The aim is a band gap of 1.050 eV (within 0.200 eV) among 13 crystals that contain gallium. PBE calculations in Quantum ESPRESSO 7.5 treat one candidate at a time. All structures had previously been relaxed at the PBEsol level. The table below lists the known mean atomic mass of every candidate.

```
candidate,mean atomic mass (u)
Cs4GaPCl12 (R-3m),59
Ga3InO6 (Cm),42
GaIn2Sb3 (P3m1),111
Ga3Sb2As (I-4m2),88
Sc4AlGa3O12 (R3),30
AlGaSbAs (R3m),73
AlGa5N6 (Cm),38
Ga2FeO4 (spinel),37
ScGaO3 (R3c),33
GaInP2 (R3m),62
GaIn3Sb4 (Amm2),113
Al2GaN3 (Pm),28
Ga3InAs2N2 (Pm),63
```

Among crystals that contain gallium, a higher mean atomic mass has mostly gone with a smaller band gap in earlier results. The choice of candidates follows this trend. For GaIn2Sb3, the first candidate, the calculated band gap is 0.000 eV. Next is Ga3Sb2As, whose mean atomic mass of 88 u is lower. Its result is 0.000 eV. A lower mean atomic mass is needed, and Ga3InAs2N2 (63 u) is calculated next, returning 0.000 eV. Since the value is too low, Ga3InO6 is tried next, having a lower mean atomic mass of 42 u. It yields 1.758 eV. Next comes Cs4GaPCl12, whose mean atomic mass of 59 u is closest to the linear estimate of 50 u. Its result is 0.724 eV. Combining the completed calculations with the search criterion places the mean atomic mass of the sought crystal between 42 u and 59 u. None of the untested candidates lies within this window. Among the crystals computed so far, Cs4GaPCl12 came closest, with 0.724 eV.